Search over biaxial strain in the (100) plane for a chosen volume per atom of RhSi (P2_1/c)

Target: a volume per atom of 12.829 Å³ for RhSi (P2_1/c), within 0.010 Å³. Calculations with PET-OMAD-S in UPET search over biaxial strain in the (100) plane. The search is limited to runs at -1.5, -1, -0.5 and 0 %.

A first calculation at -0.5 % yields 12.906 Å³. So far the result is too high, and stretching a crystal usually gives it more volume. The search therefore moves to -1 %: 12.831 Å³. That is close enough to 12.829 Å³, within tolerance, so no further run is made.